# Minimum direct gap of Y2C3N6 (C2/m) as a function of biaxial strain in the (001) plane

The search described here concerns the biaxial strain in the (001) plane at which the minimum direct gap of Y2C3N6 (C2/m) attains 2.641 eV, allowing a deviation of 0.004 eV. It relies on calculations with N12, run in VASP 6.6.1. The calculations rest on crystal structures obtained beforehand by relaxation with r2SCAN. Results can be obtained at -2.4, -1.2, 0, +1.2 and +2.4 %, and at no other settings.

At 0 %, the first run produces a value of 2.698 eV. This value is too high, and a single run does not indicate in which direction to proceed. A second run is therefore made at +1.2 %, giving 2.715 eV. The previous step moved away from the target, so the search turns to -1.2 %, on the opposite side. This yields 2.672 eV. The last two runs, joined by a straight line, indicate the target at roughly -2.9 %. The closest setting that can be used is -2.4 %, where the result is 2.641 eV. The value falls within the accepted tolerance, which brings the search to an end after four runs.